This entry seeks the biaxial strain in the (001) plane at which SiO2 (C222_1) has an in-plane stress of 2.7 GPa. A deviation of 0.3 GPa is accepted. The runs use Tersoff in LAMMPS. Each run must use one of the settings -2, -1, +1 and +2 %.

The search starts at −2 %. The value there is −2.8 GPa.

The value so far is too low. It is known that more stretching needs more tensile stress. The next setting is chosen on the side this points to. That setting is +1 %. It gives 1.4 GPa.

A linear estimate from the last two runs puts the target near +1.9 %. The run is made at +2 %, the closest setting. The result is 2.8 GPa.

This lies within the tolerance, and the search ends.